Target: an in-plane stress of 9.51 GPa ± 2.00 GPa for HfN (NiAs type). Runs with PBEsol in VASP 6.6.1 vary the biaxial strain in the (0001) plane until the target is met. Runs are possible only at -3, -1.5, +1.5 and +3 %.

The first try uses +3 % and yields 17.88 GPa. The current result is too high. It is known that more stretching needs more tensile stress. This points to +1.5 %, which gives 9.40 GPa. The value falls within the tolerance. No further run is needed. Between the runs, an interpolation puts exactly 9.51 GPa at about +1.52 %.